**BP (zinc blende): minimum direct gap against biaxial strain in the (111) plane**

Problem: find the biaxial strain in the (111) plane at which the minimum direct gap of BP (zinc blende) reaches 2.734 eV within 0.060 eV. The minimum direct gap is calculated with PBE in CP2K. The set of permitted settings is restricted to -4.5, -3, -1.5 and 0 %.

Starting at 0 %, the result is 3.421 eV.

With -3 %, the next run gives 2.923 eV. This setting was chosen because the first run, made at the outermost available setting, gave a value above the target, which leaves settings on one side only.

From the last two runs a linear estimate gives about -4.1 %, so the next run is at -4.5 %, the nearest setting to it. It returns 2.607 eV.

Between the neighbouring settings -4.5 % and -3 % the result passes 2.734 eV, yet both results lie outside the tolerance. The best available setting is -4.5 %, giving 2.607 eV. A linear estimate puts the target at roughly -3.9 %.